Calculations with PET-OMAD-S in UPET serve to find the pressure that brings the volume per atom of VMoSi3Ge (Amm2) to 13.22 Å³, to within 0.02 Å³. Calculations are available only at 0, 1.5, 3 and 4.5 GPa, so the answer must be chosen from these settings.

Starting at 3 GPa gives 13.10 Å³. It is known that pressure lowers the volume per atom. The present value is too low, so the search moves to 1.5 GPa and obtains 13.21 Å³. At 1.5 GPa, the result of 13.21 Å³ is close enough to 13.22 Å³. In total the search took two runs.